Adjusting share of Ga replaced by In to set the band gap of AlGaO3 (R3c)

The aim is to find the share of Ga replaced by In at which the band gap of AlGaO3 (R3c) equals 3.09 eV to within 0.08 eV. Calculations were performed with PBEsol in Quantum ESPRESSO. The computed settings are restricted to 0, 25, 50, 75 and 100 %.

The first run, at 100 %, gives 2.43 eV. An end setting was used first and its value is too low. Only one side is left to search, and 75 % comes next, with 2.70 eV. From a straight line through the previous two runs, the target is expected at about 39 %. The next run was therefore made at 50 % and gives 3.09 eV. This is within the tolerance, and the search ends after three runs.